At which biaxial strain in the (0001) plane does the elastic constant C13 of AlInP2 (P3m1) reach 46 GPa, within 1 GPa? Calculations with PBEsol in Quantum ESPRESSO can answer this. Runs were possible at a fixed set of settings only. These were -4.5, -3, -1.5 and 0 %.

The first run is at 0 %. It gives 41 GPa.
A value that is too low at an end of the range leaves just one direction to go. So the search moves to -1.5 %. This run gives 46 GPa.
The target is reached, and the search ends after two runs.